# Selecting a crystal from crystals that contain carbon by its shear modulus

Goal: one of 12 crystals that contain carbon with a shear modulus of 39 GPa, within 3 GPa. Candidates are calculated singly with PET-OMat-S in UPET 0.3.1.

For each candidate, the formation energy from earlier calculations is:

```
candidate	structure	formation energy (eV/atom)
Nb4V2C3N3	P3m1	-0.71
GeSn3C2	Cm	0.68
Co3C	R-3c	0.12
Lu2FeNi3B4C2	C222	-0.51
Si6Ge3Sn2C	Cm	0.26
Hf3W3CN5	P3m1	-0.80
Si2Ge3C	P3m1	0.34
TaNbC2	C2	-0.15
CoIr3C	P4/mmm	0.48
ZrHf2CN2	I4mm	-1.58
VInC2	P6_3mc	0.64
Nb3CrC2	Cm	-0.32
```

The choice follows what earlier results show for crystals that contain carbon, namely that the shear modulus tends to fall as the formation energy rises.

For ZrHf2CN2, the first candidate, the shear modulus comes out as 155 GPa. That is too high, so I take a crystal with a higher formation energy next: VInC2, whose formation energy is 0.64 eV/atom. It gives 41 GPa. This crystal meets the target, and I end the search.